Choosing the strain along [001] under uniaxial stress that gives Zr2SiPbO8 (I-4m2) a wanted minimum direct gap

The question is at which strain along [001] under uniaxial stress the minimum direct gap of Zr2SiPbO8 (I-4m2) reaches 2.07 eV, within 0.01 eV. Calculations with PBEsol in Quantum ESPRESSO 7.5 answer it. The available settings are limited to 0, +0.8, +1.6 and +2.4 %.

The first setting tried is 0 %. The calculation gives 2.21 eV. With the starting setting at the edge of what is available and its result above the target, the search can only proceed in one direction. It moves to +0.8 %, where the calculation returns 2.16 eV. A straight line through the last two runs reaches the target at about +2.24 %. The nearest available setting is +2.4 %. It gives 2.07 eV. This is within the tolerance of the target. The search stops here.